## Matching a wanted density among crystals of space group P-4m2 that contain oxygen

This section looks for one among 13 crystals of space group P-4m2 that contain oxygen with a density of 6.55 g/cm³, within 0.20 g/cm³. Candidates are calculated one at a time with PBE in VASP 6.6.1. The following table gives the mean atomic mass of every candidate. This property is known in advance.

```
candidate      mean atomic mass (u)
Zr2HfMoO8                      48.7
Zr2NbSiO8                      36.0
Hf2TiNbO8                      52.1
ZrHfTa2O8                      63.3
CdCo3O4                        44.2
HfSiO4                         45.1
Zr2TiNbO8                      37.6
HfSnO4                         60.2
HfGeO4                         52.5
BiVO4                          54.0
ZrHfSi4Sn2O16                  36.5
Zr2HfSnO8                      50.6
HfPbO4                         74.9
```

The choice is guided by earlier results. For crystals of space group P-4m2 that contain oxygen, those with a higher mean atomic mass mostly show a higher density. The search starts with Zr2NbSiO8. It gives 5.46 g/cm³. The result is too low. The next candidate is CdCo3O4, with a higher mean atomic mass of 44.2 u. It gives 5.75 g/cm³. A straight line through the last two results puts the target at a mean atomic mass of about 66.8 u. Of the candidates left, ZrHfTa2O8 comes nearest, at 63.3 u. It gives 9.52 g/cm³. A linear estimate from the last two results places the target near a mean atomic mass of 48.3 u. The closest remaining candidate is Zr2HfMoO8 (48.7 u). It gives 7.34 g/cm³. On a straight line through the last two points, the target lies at a mean atomic mass of about 43.4 u. HfSiO4, with 45.1 u, is nearest among those left. Its result is 7.21 g/cm³. The wanted mean atomic mass lies between 44.2 u and 45.1 u, judging by the results and the rule that guided the search. No untried candidate falls in this range. The search therefore ends here, after five runs. The closest value was 7.21 g/cm³, for HfSiO4.